Here is the search for a maximum zone-centre phonon frequency without LO shift of 990.80 cm⁻¹, within 30.00 cm⁻¹, among 10 crystals of four elements. The maximum zone-centre phonon frequency without LO shift was calculated for one candidate at a time, with PBEsol in VASP. Earlier calculations already give us the mean nearest-neighbour distance for every candidate, listed here:

| candidate | structure | mean nearest-neighbour distance (Å) |
|---|---|---|
| AlBSbN | Pmc2_1 | 1.8581 |
| Rb2LiBiCl6 | P4/mmm | 2.7776 |
| CuSeCN | P6_3mc | 1.5094 |
| Zr2TiSiO8 | Cmm2 | 1.8943 |
| ZrTiCo2P2 | P-4m2 | 2.3777 |
| NbCoIrRu | Pmmm | 2.6601 |
| Ba2TaGaO6 | Fm-3m | 2.1673 |
| KGaSnO4 | P6_3 | 1.9922 |
| AlGa2InP4 | Amm2 | 2.3794 |
| Al3Ga2SbAs4 | R3m | 2.4732 |

I chose candidates with one trend in mind: in earlier results for crystals of four elements, those with a larger mean nearest-neighbour distance tend to have a lower maximum zone-centre phonon frequency without LO shift. First up was Al3Ga2SbAs4, at 374.42 cm⁻¹. Too low, so I moved to a crystal with a smaller mean nearest-neighbour distance, namely KGaSnO4 (1.9922 Å), which gave 884.71 cm⁻¹. Going by a straight line through the last two results, the target should lie at a mean nearest-neighbour distance near 1.8922 Å. I chose Zr2TiSiO8 (1.8943 Å), the closest of those not yet tried, and got 812.25 cm⁻¹. Zr2TiSiO8 went the wrong way, contrary to the rule of thumb, which shows that the mean nearest-neighbour distance is not the whole story. Since the result is below the target, I picked AlBSbN, whose mean nearest-neighbour distance is smaller, at 1.8581 Å. It came out at 992.96 cm⁻¹. This crystal fits the target, so no further candidates needed checking.